To find at which biaxial strain in the (001) plane the density of CoNi3Si8 (Pmmm) comes to 5.08 g/cm³, within 0.01 g/cm³, we ran calculations with PBEsol in VASP. The available settings are limited to -1.5, -0.75, 0, +0.75 and +1.5 %, and no runs are possible between or beyond them.

The first run, at 0 %, gives 4.98 g/cm³.
The value so far is too low. Since stretching a crystal usually lowers its density, the next run moves to -1.5 %, which gives 5.08 g/cm³.
With this result inside the tolerance, the search for 5.08 g/cm³ is complete after two runs.